At which biaxial strain in the (0001) plane does the in-plane stress of La2Cu2SnPb (P-6m2) reach 1.1 GPa, within 0.2 GPa? Calculations with PBEsol in GPAW 26.7.0 answer this. The settings available for runs are -1.6, -0.8, +0.8 and +1.6 %, and no others.

The first run, at +1.6 %, gives 2.1 GPa. So far the result is too high. Since more stretching needs more tensile stress, the next run uses -0.8 %. The result is -1.2 GPa. The last two runs, joined by a straight line, hit the target near +0.87 %. The closest available setting is +0.8 %, which gives 1.1 GPa. This is close enough to the target of 1.1 GPa. The search is complete.